Which of 10 crystals of space group Cm has an effective electron mass of 0.060 mₑ, within 0.009 mₑ? The effective electron mass is calculated with LDA in CP2K, one candidate at a time. Before these calculations, all structures had been relaxed with PBEsol. Earlier calculations supply the following values of minimum direct gap:

```
candidate,minimum direct gap (eV)
Ga3InAsP3,0.8
YSc2Ga3N6,1.4
YSc2Al3N6,1.2
AlGaIn3N5,0.8
Sc2Al3GaN6,3.2
MgZn3Cd2O6,0.4
YSc2In3N6,1.4
ScGa3O6,2.6
AlIn2P3,1.2
Al3Ga2BN6,3.2
```

Earlier results for crystals of space group Cm show that those with a larger minimum direct gap mostly have a larger effective electron mass. This guides the choice.

First comes ScGa3O6, which gives 0.300 mₑ.

The value is too high, so Ga3InAsP3 is tried next for its smaller minimum direct gap of 0.8 eV. It gives 0.062 mₑ.

Being close enough to 0.060 mₑ, this crystal ends the search.